There are 12 crystals of the Cu3Au type to choose from, and the goal is a density of 12.8 g/cm³ within 0.4 g/cm³. Candidates are calculated in turn with r2SCAN in GPAW.

The table below gives the known mean atomic mass of each candidate.

\begin{tabular}{lr}
\hline
candidate & mean atomic mass (u) \\
\hline
YGa3 & 74.52 \\
AlGa3 & 59.04 \\
AlIn3 & 92.86 \\
Ag3Pt & 129.67 \\
HfPd3 & 124.44 \\
Cu3Ag & 74.63 \\
Nb3Cu & 85.57 \\
CuAu3 & 163.61 \\
Au3Pd & 174.33 \\
AuPt3 & 195.55 \\
Zn3Sn & 78.71 \\
LuIn3 & 129.86 \\
\hline
\end{tabular}

The choice follows a trend seen in earlier results for crystals of the Cu3Au type: those with a higher mean atomic mass mostly have a higher density as well.

Starting with CuAu3, the calculated density is 16.6 g/cm³. To bring the value down, the next candidate has a lower mean atomic mass: Ag3Pt (129.67 u). The result is 12.9 g/cm³. This is close enough to 12.8 g/cm³, and the search ends here after two runs.